Calculations with rSCAN in GPAW, done for one candidate at a time, are used to find which of 11 crystals that contain aluminium has an effective electron mass of 0.98 mₑ, within 0.02 mₑ. From earlier calculations, the band gap of every candidate is already known, as listed below.

```json
[
  {"candidate": "Al4AsP3 (I-42m)", "band gap (eV)": 1.7},
  {"candidate": "AlP (zinc blende)", "band gap (eV)": 1.9},
  {"candidate": "Al2Ga2AsP3 (Pm)", "band gap (eV)": 1.6},
  {"candidate": "Al4AsP3 (Amm2)", "band gap (eV)": 1.7},
  {"candidate": "Al3AsP2 (P3m1)", "band gap (eV)": 1.7},
  {"candidate": "SrAl2B2O7 (R32)", "band gap (eV)": 5.3},
  {"candidate": "ZrAl2PbO6 (I-42m)", "band gap (eV)": 2.2},
  {"candidate": "Al2GaInN4 (P3m1)", "band gap (eV)": 1.7},
  {"candidate": "AlGa2SbAs2 (I-4m2)", "band gap (eV)": 0.7},
  {"candidate": "AlInAsP (Pmm2)", "band gap (eV)": 1.5},
  {"candidate": "Al2InSbAs2 (I-4m2)", "band gap (eV)": 1.1}
]
```

Since earlier results for crystals that contain aluminium show a larger effective electron mass mostly where the band gap is larger, the candidates are chosen with this in mind.

For Al4AsP3 (Amm2), the first candidate, the result is 0.31 mₑ. Too low. Moving to a larger band gap, the next choice is ZrAl2PbO6 (2.2 eV), which yields 0.97 mₑ. The target of 0.98 mₑ is met within the tolerance by this crystal, and no further candidates are needed.